A set minimum direct gap sought among crystals of space group P-3m1

Task: find which of 16 crystals of space group P-3m1 had a minimum direct gap of 1.23 eV, within 0.10 eV. The minimum direct gap was calculated with r2SCAN+rVV10 in VASP 6.6.1, one candidate at a time. The table below records the mean nearest-neighbour distance of the candidates, taken from earlier calculations.

| candidate | mean nearest-neighbour distance (Å) |
|---|---|
| BeTe | 2.4568 |
| Ge2P2Te5 | 2.8406 |
| BS | 1.8231 |
| Lu2Ge2O5 | 2.2607 |
| Ce2ZrO6 | 2.2509 |
| PtSn3Se8 | 2.6647 |
| PtSnS4 | 2.4786 |
| BTe | 1.9904 |
| LaYAl2O6 | 1.9407 |
| ZnCdTe2 | 2.7479 |
| K2PtC2 | 2.0921 |
| Pb3Te2Se | 3.1673 |
| TiSnS4 | 2.4977 |
| HC | 1.1068 |
| Sc2Ge2O5 | 2.1948 |
| WMoTeSe3 | 2.5690 |

Previous results for crystals of space group P-3m1 had shown that the minimum direct gap was mostly smaller where the mean nearest-neighbour distance was larger. This was used to pick candidates. The first crystal calculated was BTe, with a result of 2.78 eV. Too high, so a crystal with a larger mean nearest-neighbour distance was taken next: WMoTeSe3 (mean nearest-neighbour distance 2.5690 Å). It gave 1.16 eV. The value fell within the tolerance, so the search ended with this crystal.